## Progress report: searching crystals that contain hafnium for a chosen band gap

The question is which of 11 crystals that contain hafnium has a band gap of 4.6 eV, within 0.2 eV. We calculate the band gap with rSCAN in VASP, one candidate at a time. The candidates and their known mean atomic mass are listed in the table.

| candidate | structure | mean atomic mass (u) |
|---|---|---|
| HfTiPb2O6 | Pmm2 | 73.68 |
| ZrHf2C3 | I4/mmm | 80.71 |
| HfAu | P4/nmm | 187.73 |
| HfTiN2 | P-6m2 | 63.59 |
| HfTe2 | Pa-3 | 144.56 |
| Sr2HfNbO6 | P4/mmm | 54.26 |
| Hf3N4 | Fd-3m | 84.50 |
| HfGeO4 | I-4m2 | 52.52 |
| Sr2HfSnO6 | I4/m | 56.84 |
| HfTiO4 | I-4m2 | 48.39 |
| Zr3HfO8 | P-4m2 | 48.35 |

Within crystals that contain hafnium, earlier results link a higher mean atomic mass to a smaller band gap in most cases. This relation shapes the choice of candidates. We started with HfTiN2, which gives 0.0 eV. Too low. We therefore moved to a lower mean atomic mass and took Zr3HfO8, with 48.35 u. It yields 4.7 eV. That matches the target of 4.6 eV within the tolerance, and the search ends after two runs.